The aim is to find, among 14 crystals that contain ruthenium, one whose maximum lasting d-shell moment is 0.47 μB within 0.03 μB. Candidates are done one at a time, with PBEsol+DMFT in w2dynamics 1.1.5 on the bands of Quantum ESPRESSO 7.5. The structures were relaxed with r2SCAN before these calculations. DMFT describes the paramagnet at 600 K. The table below gives the maximum instantaneous d-shell moment of each candidate, taken from earlier calculations.

| candidate | structure | max. instantaneous moment of a d shell (μB) |
|---|---|---|
| Ni3Ru | Cu3Au type | 1.585 |
| Ca2LiRuO6 | I4/m | 1.750 |
| Al3CoNiRu | P3m1 | 1.341 |
| RuSe4 | C2/m | 1.373 |
| InRu2Pb3 | Fmmm | 1.480 |
| In2Ru | P4/mmm | 1.454 |
| Sr2RuO4 | I4/mmm | 1.735 |
| In3Ru2Pb | Pmmm | 1.456 |
| ZrRuTe | half-Heusler | 1.417 |
| InRuPb | Imma | 1.467 |
| Ta2RuW | Heusler | 1.506 |
| RuSiO4 | Cmmm | 1.741 |
| Al3Ru3W2 | P-6m2 | 1.517 |
| Ta4Cr3RuN4 | I4mm | 1.942 |

Among crystals that contain ruthenium, those with a larger maximum instantaneous d-shell moment mostly have a larger maximum lasting d-shell moment. Earlier results show this. The search uses it. The first candidate is Sr2RuO4. Its maximum lasting d-shell moment comes out at 0.84 μB. Since this exceeds the target, the search moves to a smaller maximum instantaneous d-shell moment. Al3Ru3W2 has 1.517 μB and gives 0.12 μB. A straight line through the last two results puts the target at a maximum instantaneous d-shell moment of about 1.623 μB. Of the candidates left, Ni3Ru is closest, at 1.585 μB. It gives 0.46 μB. This crystal is the one sought. No further candidates need checking.